The minimum optical phonon frequency of SiSe2 (Ibam) depends on the biaxial strain in the (001) plane. We look for the biaxial strain in the (001) plane that gives 60.06 cm⁻¹, within 1.00 cm⁻¹. For this we run rev-vdW-DF2 calculations in VASP. Only a fixed set of settings is available. These are -3, -1.5, 0, +1.5 and +3 %.

The first setting tried is +3 %. It yields 43.77 cm⁻¹. The first run used the setting at one end of the range, and its result was too low. Only settings on one side of it are left. The next run uses +1.5 %. It gives 48.43 cm⁻¹. The result moved toward the target and stopped short. The next setting is 0 %, further on. It yields 54.09 cm⁻¹. A linear estimate from the last two runs points to about −1.6 %. We take the nearest setting, −1.5 %. The result is 60.16 cm⁻¹. The tolerance is met. The search took four runs in total.